**Which of the crystals that contain aluminium has the wanted band gap**

Here are 13 crystals that contain aluminium. We want one whose band gap comes to 2.558 eV, within 0.100 eV. Candidates are calculated one after another with PBEsol in ABINIT.

Earlier calculations already give the mean nearest-neighbour distance of each candidate. The table below lists them.

```
candidate           mean nearest-neighbour distance (Å)
Al3Rh (Cu3Au type)                                2.717
AlP (NiAs type)                                   2.516
Al4SbAs3 (P-43m)                                  2.497
LiAlO2 (Pna2_1)                                   1.817
NbAlWC (P-3m1)                                    2.295
Al5InN6 (P4/mmm)                                  1.997
Al2GaP2N (Cm)                                     2.074
AlCuTe2 (I-42d)                                   2.581
Al4AsP3 (P-43m)                                   2.383
Zr3Al (Cu3Au type)                                3.062
Al2GaN3 (P-3m1)                                   2.042
AlGa2N3 (P6_3mc)                                  1.919
AlH3 (Fd-3m)                                      1.721
```

In earlier results for crystals that contain aluminium, those with a larger mean nearest-neighbour distance mostly had a smaller band gap. This rule shapes which candidate comes next. First up is AlP, with a result of 0.000 eV. The result is too low. The next pick is LiAlO2, with a smaller mean nearest-neighbour distance of 1.817 Å. It returns 4.972 eV. A straight line through the last two results puts the target at a mean nearest-neighbour distance of about 2.156 Å. Of the candidates left, Al2GaP2N comes nearest, at 2.074 Å. It gives 0.379 eV. The last two results define a straight line. It reaches the target at a mean nearest-neighbour distance of roughly 1.952 Å. AlGa2N3, at 1.919 Å, is the nearest candidate left, and it gives 2.488 eV. AlGa2N3 meets the target with 2.488 eV. That took four runs.